Among 13 crystals that contain zinc, the one with a minimum direct gap of 1.5 eV, within 0.2 eV, is sought. The minimum direct gap is calculated for one candidate at a time with r2SCAN in GPAW. Prior to these calculations, all structures had been relaxed with PBE.

Known values of the mean atomic mass are collected for every candidate in the table below.

\begin{tabular}{lr}
\hline
candidate & mean atomic mass (u) \\
\hline
K4ZnAsP (R3m) & 46.81 \\
ScZn4InO7 (P6\_3/mmc) & 41.02 \\
ZnP2O6 (C2/c) & 24.81 \\
MgZnF4 (Cmmm) & 27.61 \\
ZnBeO2 (P3m1) & 26.60 \\
Cs2Zn3TeN2 (P6/mmm) & 77.20 \\
Zn4Te2SeS (Pm) & 78.47 \\
CdZnS2 (P3m1) & 60.48 \\
Zn3Se2S (P3m1) & 64.36 \\
ZnO (rock salt) & 40.69 \\
ZnS (wurtzite) & 48.72 \\
ZnCd2SeS2 (P3m1) & 72.22 \\
K4ZnBiAs (R3m) & 72.24 \\
\hline
\end{tabular}

Candidates were chosen with reference to earlier results for crystals that contain zinc, which show that a higher mean atomic mass mostly goes with a smaller minimum direct gap.

1. The search is started with K4ZnAsP, which gives 1.2 eV.
2. As the value falls short of the target, a candidate with a lower mean atomic mass is chosen, namely ScZn4InO7 (41.02 u), which yields 1.7 eV.

As this value lies within the tolerance of the target, the search among the crystals was concluded with this candidate.